Exercise: the formation energy of In4Sb3As (P-43m) as a function of the share of Sb replaced by P

Problem: at which share of Sb replaced by P does the formation energy of In4Sb3As (P-43m) reach −0.17 eV/atom, within 0.01 eV/atom? We answer this with PET-OMat-S calculations in UPET. Calculations are available only at the following settings: 0, 33.3, 66.7 and 100 %.

To start, we try 33.3 %, which gives −0.14 eV/atom. So far the value is above the target. A second point at 66.7 % gives −0.17 eV/atom. With this result inside the tolerance, the search ends after two runs.